This section searches for the share of Si replaced by Sb at which TiPdPt2Si4 (Pm) has a lattice parameter a of 5.670 Å, within 0.005 Å. The runs use SevenNet-l3i5 in SevenNet 0.13.0. The data set covers 0, 6.25, 12.5 and 25 % and no intermediate settings.

Starting at 6.25 % gives a value of 5.653 Å. At this point the value is too low. To find out which way to go, a run at 25 % is added, and it gives 5.774 Å.

The target lies between the results at 6.25 % and 25 %, so the next run is at 12.5 %, between the two. It gives 5.680 Å. Although the target of 5.670 Å lies between the results for 6.25 % and 12.5 %, no available setting reaches it within the tolerance. These two settings are neighbours. The closest result belongs to 12.5 %, at 5.680 Å, and interpolating linearly gives about 10.2 % for the target.

All runs from the description above are collected here in the order of execution.

| share replaced (%) | a (Å) |
|---|---|
| 6.25 | 5.653 |
| 25 | 5.774 |
| 12.5 | 5.680 |